From 10 point defects in crystals that contain antimony, find one with a change in volume per atom of 2.01 %, to within 0.07 %. Candidates are calculated singly with PBE in GPAW.

The distance to the site's neighbours of each candidate is known from earlier calculations:

```
candidate      crystal structure                                                               defect  mean distance to neighbours (Å)
BaCdSbF                   P4/nmm                                                             12.5% Te                           3.0659
Al2GaInSb2As2                 Pm                       25% S, +1.2% biaxial strain in the (001) plane                           2.6209
Al2GaSb3                    Imm2                                           Sn-doped, cell of 30 atoms                           2.6565
SbAs4                       C2/m                                           Bi-doped, cell of 30 atoms                           3.1072
Cs3Sb2Br9                  P-3m1                                                               25% Mg                           2.8328
LiZnSb                      Pmmn  Cd-doped, +0.5% biaxial strain in the (100) plane, cell of 24 atoms                           3.1636
AlGa3SbAs3                  P3m1                                           Si-doped, cell of 32 atoms                           2.4631
In6Sb2As3P                  P3m1                                           Sn-doped, cell of 36 atoms                           2.7620
RuSb2                       Pnnm                      25% Fe, −2.4% biaxial strain in the (001) plane                           2.5774
In2SbP                       R3m                                           As-doped, cell of 28 atoms                           2.7235
```

Earlier results for point defects in crystals that contain antimony show that those with a larger distance to the site's neighbours mostly have a larger change in volume per atom. This guides the choice of the next candidate.

First comes Sn-doped Al2GaSb3. Its change in volume per atom is 0.09 %. Too low. Next is BaCdSbF with 12.5% Te, chosen for its larger distance to the site's neighbours of 3.0659 Å, and it gives 0.57 %. That is too low, so a crystal with a larger distance to the site's neighbours comes next: Cd-doped LiZnSb, with a distance to the site's neighbours of 3.1636 Å. It gives 2.04 %. That matches the target of 2.01 %, and the search stops after three runs.